This search sought the biaxial strain in the (001) plane giving Si2GeN4 (Imma) a density of 5.06 g/cm³, within 0.01 g/cm³. All runs used PBEsol with VASP. Runs were possible only at -1.6, -0.8, 0, +0.8 and +1.6 %.

The first run, at 0 %, gave 4.96 g/cm³. The last value came out too low. As stretching a crystal usually lowers its density, the appropriate side was clear, and −0.8 % produced 5.01 g/cm³. A straight line through the last two runs reached the target at about −1.60 %. The nearest available setting, −1.6 %, gave 5.06 g/cm³. As this lay within the tolerance, the search stopped here, having used three runs.